### Dependence of the shortest interatomic distance of CdSe (zinc blende) on the uniaxial strain along z

A search was made for the uniaxial strain along z at which the shortest interatomic distance of CdSe (zinc blende) equals 2.643 Å to within 0.001 Å, using r2SCAN as implemented in the unnamed plane-wave code. Only the settings -3, -2.5, -2, -1.5, -1, -0.5 and 0 % can be examined, as the runs are restricted to these values.

The first calculation, at 0 %, gives 2.656 Å.

It is known that stretching a crystal usually moves its atoms apart. As the result so far was too high, the search continued with -1 %, yielding 2.647 Å.

According to a linear estimate from the last two runs, the target lies near -1.44 %. At -1.5 %, the nearest setting available, the calculation yields 2.643 Å.

That result falls within the tolerance, which brought the search to an end.